Finding a crystal with a given formation energy among crystals of three elements

Which of 11 crystals of three elements has a formation energy of −0.618 eV/atom, within 0.050 eV/atom? We calculated the formation energy one candidate at a time with PBEsol in VASP 6.6.1. We already had the mean atomic mass of each candidate, listed here.

| candidate | mean atomic mass (u) |
|---|---|
| Ca3VO4 (Pm-3m) | 29.40 |
| CdCo3O4 (Pm-3m) | 44.15 |
| Na4SeS (P4/mmm) | 33.83 |
| Mn2Co3Au3 (P-4m2) | 109.70 |
| Ta2Nb4C3 (Cm) | 85.51 |
| K4PBr (R-3m) | 44.54 |
| TiMoN2 (R-3m) | 42.96 |
| Bi2TeSe (R-3m) | 156.13 |
| InAg9Sn2 (P-6m2) | 110.26 |
| TiAlGa (I4_1md) | 48.19 |
| CoRuSi2 (P2_1) | 54.04 |

Earlier results for crystals of three elements show that those with a higher mean atomic mass mostly have a higher formation energy, which guides the choice among these candidates.

The first candidate is InAg9Sn2, whose formation energy comes out as 0.056 eV/atom. The result exceeds the target, so the next choice was Ta2Nb4C3, with its lower mean atomic mass of 85.51 u. It gives −0.593 eV/atom. The target, −0.618 eV/atom, is thus matched within the tolerance, and the search ends with this crystal after two runs.